The question is which of 13 crystals of space group I-4 reaches a minimum direct gap of 1.181 eV, with a tolerance of 0.100 eV. Candidates are calculated individually with PBEsol in VASP. Earlier calculations give the formation energy for every candidate, as shown in the following table.

| candidate | formation energy (eV/atom) |
|---|---|
| HgAl2Se4 | -0.67 |
| MgGaInTe4 | -0.44 |
| HfSi2SnO8 | -2.72 |
| MgHg4S5 | -0.42 |
| ScNbS4 | -1.04 |
| CdGePbSe4 | -0.33 |
| YScV2O8 | -3.02 |
| CsAs4F13 | -2.26 |
| VBS4 | -0.43 |
| SrCaHfSnO6 | -2.92 |
| Zn2SiGeAs4 | -0.15 |
| SnPbS4 | -0.12 |
| LiBePS4 | -0.75 |

The candidates are crystals of space group I-4. For such crystals of space group I-4, earlier results link a higher formation energy with a smaller minimum direct gap in most cases. The choice relies on this link.

For the first candidate, LiBePS4, the minimum direct gap comes out as 2.886 eV. Since the value is above the target, a crystal with a higher formation energy is chosen next. This is SnPbS4 (-0.12 eV/atom), which gives 0.844 eV. Fitting a straight line to the last two points gives a target formation energy near -0.22 eV/atom. Zn2SiGeAs4, with -0.15 eV/atom, is the nearest candidate left and gives 0.606 eV. The rule of thumb fails for Zn2SiGeAs4, whose result lies further from the target. The formation energy is thus not decisive on its own, and further candidates are calculated. Since the value is below the target, a crystal with a lower formation energy is chosen next. This is HgAl2Se4 (-0.67 eV/atom), which gives 1.457 eV. Joining the two most recent results by a straight line indicates a formation energy of about -0.50 eV/atom. Among those left, MgGaInTe4 (-0.44 eV/atom) lies nearest and gives 1.185 eV. The value falls inside the tolerance. This is the crystal the search was for.